# Screening films with (100) faces for a given minimum direct gap

We look for a minimum direct gap of 1.00 eV, within 0.10 eV, among 13 films with (100) faces. Each candidate is calculated in turn with r2SCAN in the unnamed plane-wave code.

Here are the mean nearest-neighbour distances of all candidates, taken from earlier calculations.

| candidate | crystal structure | film | mean nearest-neighbour distance (Å) |
|---|---|---|---|
| SrO2(100) | Cmcm | 10.3 Å | 1.8196 |
| ThHfSi2O8(100) | I-4m2 | 3.4 Å | 1.7142 |
| ZrTiO4(100) | – | 10 Å, O at the surface | 1.9285 |
| Hf2N2O(100) | C2/m | 17.8 Å | 2.0955 |
| Sc3GaIn2N6(100) | C2/m | 9.7 Å | 2.0884 |
| MgAg2GeTe4(100) | I-42m | 9.5 Å | 2.6317 |
| Ga5Sb3As2(100) | Imm2 | 8.4 Å | 2.5194 |
| InTlS2(100) | I4/mcm | 7.7 Å | 2.6758 |
| Na3BiO4(100) | I-42m | 10.5 Å | 2.0845 |
| Mg2Zn2HgSe5(100) | I-4m2 | 4.1 Å | 2.4356 |
| LaTaO4(100) | I-4m2 | 10.0 Å | 2.0055 |
| Al4GaP5(100) | Imm2 | 3.9 Å | 2.2804 |
| Zn3Hg2Se5(100) | Imm2 | 8.2 Å | 2.4479 |

Earlier results for films with (100) faces show that those with a larger mean nearest-neighbour distance mostly have a smaller minimum direct gap. This guides the choice of the next candidate. For ThHfSi2O8(100), the first candidate, the result is 4.34 eV. Too high, so a larger mean nearest-neighbour distance is wanted next. MgAg2GeTe4(100), with 2.6317 Å, gives 0.60 eV. A linear estimate through the last two points gives a mean nearest-neighbour distance of about 2.5336 Å. The remaining crystal closest to that is Ga5Sb3As2(100), at 2.5194 Å. It comes out at 1.04 eV. The result is within the tolerance. This is the crystal we were searching for.